# A search of crystals that contain aluminium for a given mean nearest-neighbour distance

Target: a mean nearest-neighbour distance of 2.72 Å, within 0.03 Å, among 11 crystals that contain aluminium. Method: PBEsol in VASP, one candidate per run. As a guide, the mean atomic mass of each candidate, already known, is listed in the following table.

| candidate | mean atomic mass (u) |
|---|---|
| LuTa2AlO8 (P2) | 57.65 |
| Al3In2Sb2P3 (Cm) | 64.70 |
| LiAlPF (P6_3mc) | 20.97 |
| Al3Pt (P4/mmm) | 69.01 |
| AlNiCuIr (P4mm) | 85.36 |
| Al5Ga3As4P4 (Cm) | 47.98 |
| Nb3AlRu2 (P4/mmm) | 84.64 |
| Al3B2SbAs4 (Cm) | 52.40 |
| Al3InAs2P2 (Pm) | 50.94 |
| AlIn2BN4 (P3m1) | 40.43 |
| AlGa3P4 (Cm) | 45.01 |

For crystals that contain aluminium, earlier results suggest that the mean atomic mass and the mean nearest-neighbour distance mostly rise together. Candidates with a higher mean atomic mass are therefore expected to have a larger mean nearest-neighbour distance.

1. The first candidate is Al3InAs2P2, with a mean nearest-neighbour distance of 2.41 Å.
2. The result lies below the target, which points to a higher mean atomic mass. The next candidate is Al3Pt, with 69.01 u, and it gives 2.71 Å.

That is within the tolerance, so this is the crystal the search was meant to find.